Finding the pressure that gives Ga2O3 (corundum) the wanted density

We look for the pressure that brings the density of Ga2O3 (corundum) to 7.80 g/cm³, with a tolerance of 0.10 g/cm³. The calculations use PBE as implemented in the unnamed plane-wave code. Runs can be carried out at -2, -1, 0, 3, 7, 15, 30, 50, 75 and 100 GPa but not in between or beyond these settings.

Our first run is at 0 GPa and gives 6.19 g/cm³. So far the value is too low. Since pressure raises the density, the next run moves to the side that this points to, with 3 GPa, and gives 6.28 g/cm³.

A linear estimate from the last two results puts the target near 53.7 GPa. We therefore run at 50 GPa, the closest available setting, and obtain 7.35 g/cm³. From a linear estimate based on the last two runs, the target lies at about 69.8 GPa. Running at 75 GPa, the nearest available setting, yields 7.79 g/cm³. The result falls within the tolerance, which completes the search in four runs.